The pressure needed for a chosen density in Mg2TiO4 (spinel)

Target: a density of 3.627 g/cm³ for Mg2TiO4 (spinel), with a tolerance of 0.010 g/cm³. We vary the pressure and calculate each case with rigid-ion Morse in LAMMPS. The settings we can actually compute are 0, 2.5, 5, 7.5 and 10 GPa, and no others.

Starting from 7.5 GPa, we obtain 3.674 g/cm³. So far the result is too high. The physics helps here: pressure raises the density. Following that, we run 5 GPa and obtain 3.626 g/cm³. That lands within the tolerance around the target 3.627 g/cm³, and we stop.